The question is which of 13 films with (001) faces that contain germanium has an ionisation energy within 0.20 eV of 5.26 eV. HSE06@PBE calculations in GPAW are done for one candidate at a time. The geometries were taken from earlier relaxations with PBE. For each candidate, the band gap is already known from earlier calculations and is shown in the table.

\begin{tabular}{lrrr}
\hline
candidate & crystal structure & film & band gap (eV) \\
\hline
SiGe4(001) & C2/m & 5.5 Å, H-capped & 2.75 \\
Si3Ge(001) & P2/m & 13.5 Å, H-capped & 1.33 \\
SiGe2(001) & Cmcm & 6.6 Å, H-capped & 1.38 \\
GeO2(001) & rutile & 5.8 Å & 3.89 \\
Si4Ge(001) & C2/m & 8.3 Å, H-capped & 2.18 \\
ZrGeSO3(001) & – & 11 Å, S at the surface & 2.35 \\
GeSnO4(001) & P2\_1/c & 5.0 Å & 2.33 \\
HfGeO4(001) & I4\_1/a & 5.3 Å & 5.03 \\
Al4GeO8(001) & C2/m & 15.2 Å & 3.64 \\
Si2Ge(001) & C2/m & 10.1 Å, H-capped & 1.94 \\
MgGeO3(001) & C2/c & 7.7 Å & 3.52 \\
SrCaGe(001) & Pnma & 9.2 Å & 0.43 \\
SiGe(001) & Pmma & 22.4 Å, H-capped & 1.28 \\
\hline
\end{tabular}

Earlier results for films with (001) faces that contain germanium show that those with a larger band gap mostly have a higher ionisation energy. This was used to guide the choice.

1. The search begins with SiGe4(001), which gives 5.58 eV.
2. Too high a value calls for a smaller band gap. The next candidate, ZrGeSO3(001) with 2.35 eV, gives 6.72 eV.
3. The result for ZrGeSO3(001) moved away from the target, against the rule of thumb. The band gap therefore does not determine the result alone. Since the value is too high, the next candidate should have a smaller band gap. SiGe2(001) (1.38 eV) is chosen and gives 4.89 eV.
4. Because the result is too low, Si2Ge(001) is calculated next, as its band gap of 1.94 eV is larger. It gives 5.27 eV.

Since the result agrees with 5.26 eV, this crystal is the one that was looked for.